The goal is a formation energy of -1.4275 eV/atom, with a tolerance of 0.0600 eV/atom, among 13 crystals that contain indium. We work through them one by one with PET-MAD-S 1.6 calculations in UPET 0.3.1. We start with the mean atomic mass, which is known for all of them.

```
candidate     structure  mean atomic mass (u)
Sc3In2N5         I4/mmm                 43.45
Ga2In6As7N           Pm                 85.43
Al2Ga3InAsN5         P3                 43.58
In2AsN               Cm                 79.64
AlGaInN3           Pmm2                 42.26
AlIn4Sb2As3          Cm                 95.45
Ga2In2SbAsP2         P1                 78.46
InAuSb2            P3m1                138.83
ScInN2              P-1                 46.95
Sc6AlInN8            Cm                 32.72
ScGaInN3           I4mm                 45.25
Al2InAsP2          P3m1                 50.94
Sc2InN3          I4/mmm                 41.13
```

Earlier results for crystals that contain indium show that those with a higher mean atomic mass mostly have a higher formation energy. That gives us a way to choose the next candidate.

Let's begin with ScInN2. Its formation energy is -1.0635 eV/atom.

The value is above the target, so we move to Sc6AlInN8, with its lower mean atomic mass of 32.72 u. It gives -1.8012 eV/atom.

A straight line through the last two results puts the target at a mean atomic mass of about 39.93 u. Of the crystals left, Sc2InN3 comes nearest with 41.13 u, and it gives -1.4441 eV/atom.

That is within the tolerance, so this crystal is the one we were looking for, found after three runs.